A work function of 4.307 eV is wanted, within 0.030 eV. The candidates are 11 films that contain silicon. Each is calculated in turn, with PBE in GPAW.

Earlier work provides mean nearest-neighbour distance for each candidate, as listed in the following table.

| candidate | crystal structure | film | mean nearest-neighbour distance (Å) |
|---|---|---|---|
| Si2Ge2SnC(010) | Imm2 | 3.9 Å | 2.30 |
| Ta2V3Si(10-10) | P6_3/mmc | 4.3 Å | 2.49 |
| ZrTiSi2(010) | Pmc2_1 | 15.5 Å | 2.53 |
| MoSi2(0001) | P6_222 | 11.0 Å | 2.51 |
| Si5C(11-20) | P3m1 | 7.2 Å | 2.11 |
| Ti2GaSi(010) | Pmc2_1 | 5.1 Å | 2.60 |
| NbV2Si6(001) | C222 | 19.3 Å | 2.51 |
| MoSiGe(110) | I4mm | 11.6 Å | 2.58 |
| Ru2SiGe(001) | P2_1 | 9.7 Å | 2.42 |
| Si3GeC2(100) | Imm2 | 4.9 Å | 1.96 |
| Fe2Si(10-10) | P-3m1 | 10.2 Å | 2.37 |

It has been found for films that contain silicon that, where the mean nearest-neighbour distance is larger, the work function is mostly smaller. This guides the search.

1. First, MoSiGe(110) is calculated. The result is 4.192 eV.
2. The result is too low. A smaller mean nearest-neighbour distance is therefore sought. MoSi2(0001) is chosen (2.51 Å), and it gives 4.184 eV.
3. The result for MoSi2(0001) moved away from the target. This goes against the rule of thumb. So the mean nearest-neighbour distance is not all that counts. The search is continued. Since the value is too low, the next candidate should have a smaller mean nearest-neighbour distance. We take Ru2SiGe(001) (2.42 Å) and find 4.526 eV.
4. The last two results are joined by a straight line. It meets the target near a mean nearest-neighbour distance of 2.48 Å. So Ta2V3Si(10-10) is taken, at 2.49 Å, and gives 4.322 eV.

With this crystal, the search is complete after four runs.